## The strain along [001] under uniaxial stress that gives TiAl2Ni (I4/mmm) a chosen density of states near the Fermi level

The aim is to find the strain along [001] under uniaxial stress at which the density of states near the Fermi level of TiAl2Ni (I4/mmm) reaches 0.908 states/eV per atom, within 0.006 states/eV per atom. Calculations with BLYP in SIESTA 5.4.2 answer this. All calculations start from structures that PBE had already relaxed. Runs were possible only at the settings 0, +1.5, +3 and +4.5 %.

The first run, at 0 %, gives 1.028 states/eV per atom. Since the first setting lies at one end of the range, a result that is too high leaves only one side open. The search moves to +3 %. This run gives 0.954 states/eV per atom. By a linear estimate, the target lies at roughly +4.9 %. The run is made at +4.5 %, the nearest available setting. It returns 0.905 states/eV per atom. This value meets the target of 0.908 states/eV per atom within the tolerance. The search is complete.